## Screening sheets that contain germanium by electron affinity

Among 8 sheets that contain germanium, we look for one with an electron affinity of 4.304 eV, within 0.060 eV. We calculate candidates one by one with LDA in SIESTA. All structures here are relaxed beforehand with PBE+D3(BJ).

Earlier calculations give the band gap of each candidate:

| candidate | form | band gap (eV) |
|---|---|---|
| GeP | 2 layers | 0.7 |
| GaGeTe | 2 layers | 0.4 |
| CrGeTe3 | 2 layers | 0.2 |
| GePbAs2 | 2 layers | 0.1 |
| GeSn3Se7S | 2 layers | 0.3 |
| SiGe5P6 | single layer | 1.6 |
| SiGe2P3 | single layer | 1.7 |
| GeSn2Se6 | 3 layers | 0.3 |

Earlier results on sheets that contain germanium point to a trend: where the band gap is larger, the electron affinity is mostly smaller. This trend guides the choice.

Our first choice, GeSn2Se6, yields 5.779 eV.

Since the value lies above the target, we move to a larger band gap and take SiGe2P3, at 1.7 eV. It yields 4.073 eV.

The last two results, on a straight line, place the target at a band gap near 1.5 eV. SiGe5P6 lies closest with 1.6 eV and gives 4.183 eV.

Since the value lies below the target, we move to a smaller band gap and take GeP, at 0.7 eV. It yields 4.290 eV.

So this is the crystal we want. The search takes four runs in total.